The question addressed here was at which biaxial strain in the (111) plane the volume per atom of SrTiO3 (cubic perovskite) would equal 11.900 Å³ to within 0.030 Å³. It was answered with rigid-ion Morse calculations in LAMMPS. The grid of settings comprised -3, -2, -1 and 0 % only.

The first run, at 0 %, gave 12.072 Å³. The value obtained so far was too high. Since stretching a crystal usually gives it more volume, the next run used −2 %, which gave 11.715 Å³. A straight line through the last two runs reached the target at about −1.0 %. The nearest available setting was −1 %, which gave 11.892 Å³. This lay close enough to the target of 11.900 Å³, and the search stopped after three runs.